Aim of this series: pick out, from 10 crystals of space group P-3m1 that contain bismuth, a crystal with an elastic constant C12 of 42.8 GPa within 2.0 GPa, calculating one candidate at a time with PET-OMat-S in UPET.

Known from previous calculations, the formation energy of the candidates was as follows.

| candidate | formation energy (eV/atom) |
|---|---|
| BaCaLi2Bi2 | -0.814 |
| Ni2Bi3 | 0.150 |
| BaSrIn4Bi4 | -0.343 |
| Bi2SbTe3 | -0.035 |
| SrMg2Bi2 | -0.557 |
| MnCrBi2 | 0.304 |
| CaMg2Bi2 | -0.511 |
| BaMg2Bi2 | -0.584 |
| NiPdBi2 | -0.152 |
| VCrBi2 | 0.390 |

Guide for the choice: in earlier results for crystals of space group P-3m1 that contain bismuth, those with a higher formation energy mostly also had a higher elastic constant C12.

The search began with BaMg2Bi2. Result: 19.9 GPa. The last result was below the target. Next was NiPdBi2, chosen for its higher formation energy of -0.152 eV/atom, and it gave 70.5 GPa. Linear estimate from the last two results: target at a formation energy of about -0.388 eV/atom. Closest remaining candidate was BaSrIn4Bi4 (-0.343 eV/atom). Result: 22.1 GPa. Stopped the search after three runs. The results and the search rule placed the formation energy of the wanted crystal between -0.343 eV/atom and -0.152 eV/atom. No remaining candidate had a formation energy in that range. The closest was BaSrIn4Bi4, with 22.1 GPa.